# Matching a prescribed bulk modulus within a set of crystals that contain niobium

To find which of 10 crystals that contain niobium reaches a bulk modulus of 142.4 GPa within 5.0 GPa, the candidates are calculated one by one with PET-OMat-S in UPET 0.3.1. Listed in the following table is the mean nearest-neighbour distance of each candidate, as obtained in earlier calculations.

| candidate | mean nearest-neighbour distance (Å) |
|---|---|
| Nb3Mn3Al2 (R3m) | 2.6005 |
| NbAl2Co (I-4m2) | 2.7271 |
| HfNb (P2_1/m) | 2.8654 |
| Hf4NbN5 (I4/mmm) | 2.2347 |
| ZrNbB4 (Immm) | 2.0369 |
| Hf4Nb2C3N3 (Pm) | 2.2356 |
| HfNbO4 (P-4m2) | 2.0757 |
| NbMo3Si3Ge (Pm) | 2.5266 |
| TiTa8NbMo2 (P-1) | 2.7693 |
| NaNbS2 (P6_3/mmc) | 2.5963 |

The choice of the next candidate draws on earlier results for crystals that contain niobium: there, a larger mean nearest-neighbour distance mostly accompanies a lower bulk modulus.

1. A first calculation for HfNb yields 116.7 GPa.
2. Since the value is too low, a crystal with a smaller mean nearest-neighbour distance is chosen next. This is NbAl2Co, with 2.7271 Å, and it gives 144.2 GPa.

With this result inside the tolerance, the search among crystals ends after two runs.